Which of 10 crystals that contain indium has a formation energy of −0.601 eV/atom within 0.050 eV/atom? Candidates are calculated one at a time with PET-MAD-S 1.6 in UPET.

Each candidate's mean atomic mass is available in advance, as listed:

| candidate | structure | mean atomic mass (u) |
|---|---|---|
| Sc3Al2InN6 | Amm2 | 32 |
| YSc4InN6 | C2/m | 39 |
| Al2In3Sb3As2 | R3m | 91 |
| Ga5InSb6 | P3m1 | 99 |
| AlInSbN | R3m | 69 |
| AlIn2P2N | P3m1 | 55 |
| InAuSe2 | P3m1 | 117 |
| LaAlInN3 | P3m1 | 54 |
| Al5InN6 | P2/m | 28 |
| Al3GaInSb5 | Imm2 | 87 |

The choice of candidate follows a trend seen in earlier results for crystals that contain indium. There, a higher mean atomic mass mostly comes with a higher formation energy.

Starting with AlIn2P2N, the calculated formation energy is −0.189 eV/atom. To bring the value down, a crystal with a lower mean atomic mass is taken: Sc3Al2InN6, at 32 u. Its result is −1.493 eV/atom. Joining the last two results by a straight line gives a mean atomic mass of roughly 48 u for the target. The closest candidate left is LaAlInN3, with 54 u. It gives −0.713 eV/atom. Search closed without a match. The results so far and the search rule place the wanted crystal at a mean atomic mass between 54 u and 55 u. None of the untried candidates falls in that interval. Closest result: LaAlInN3, at −0.713 eV/atom.